### Setting the density of ScZnInO4 (R3m) through the biaxial strain in the (0001) plane

For ScZnInO4 (R3m), the biaxial strain in the (0001) plane is sought at which the density equals 5.12 g/cm³ within a tolerance of 0.01 g/cm³. The calculations use PBE in VASP 6.6.1. At settings other than -1, 0, +1 and +2 %, no runs could be done.

A first run is made at -1 %. It gives 5.31 g/cm³. The current result is too high, and stretching a crystal usually lowers its density. This fixes the side on which the next setting is chosen. At +1 % the calculation gives 5.18 g/cm³. A linear estimate from the last two results places the target near +1.9 %. The run is made at +2 %, the closest available setting, and yields 5.12 g/cm³. This lies within the tolerance, and the search ends after three runs.